A search over biaxial strain in the (001) plane for a chosen density of Ge4Te3Se (Pmc2_1)

This search concerned the biaxial strain in the (001) plane needed for Ge4Te3Se (Pmc2_1) to reach a density of 5.700 g/cm³, within 0.030 g/cm³. The density was calculated with rev-vdW-DF2, using VASP. The calculations were restricted to the settings -1.5, 0, +1.5 and +3 %, and no other values were accessible.

The search began at 0 %, which gave 5.899 g/cm³.

The result up to this point had been too high. As stretching a crystal usually lowers its density, +3 % lay on the side that should correct this, and it gave 5.546 g/cm³.

Drawing a straight line through the last two results placed the target near +1.7 %. The closest setting available was +1.5 %, and it gave 5.716 g/cm³.

That value was close enough to 5.700 g/cm³, and no further runs were made. In total the search took three runs.